The search for a given density among crystals that contain phosphorus

The aim is to identify which of 9 crystals that contain phosphorus has a density of 5.47 g/cm³, to within 0.20 g/cm³. The density is calculated with PBEsol in the unnamed plane-wave code, one candidate at a time.

Values of the mean atomic mass, available beforehand for every candidate, are collected in the table below.

```
candidate          mean atomic mass (u)
LaRu2P2 (I4/mmm)                   80.6
TaP (P-6m2)                       106.0
NiMoP (P-62m)                      61.9
InP (rock salt)                    72.9
TaP (I4_1md)                      106.0
ZnGeP2 (I-42d)                     50.0
InP (I4mm)                         72.9
PdP2 (C2/c)                        56.1
BiP (zinc blende)                 120.0
```

For crystals that contain phosphorus, previous results suggest that the mean atomic mass and the density tend to rise together: those with a higher mean atomic mass mostly have a higher density. This serves as a guide in the present search. Starting with NiMoP, the calculated density is 8.58 g/cm³. The result is above the target, which points to a crystal with a lower mean atomic mass. For ZnGeP2, with a mean atomic mass of 50.0 u, the value obtained is 4.21 g/cm³. Linear estimation from the two latest results indicates a mean atomic mass of about 53.4 u. Of those remaining, PdP2 (56.1 u) is the nearest, and it gives 5.69 g/cm³. After three runs, the search ends without a match. The results so far, read together with the rule that guided the search, place the wanted crystal at a mean atomic mass between 50.0 u and 56.1 u. However, none of the remaining candidates falls within this interval. The closest result was that of PdP2, at 5.69 g/cm³, against a target of 5.47 g/cm³.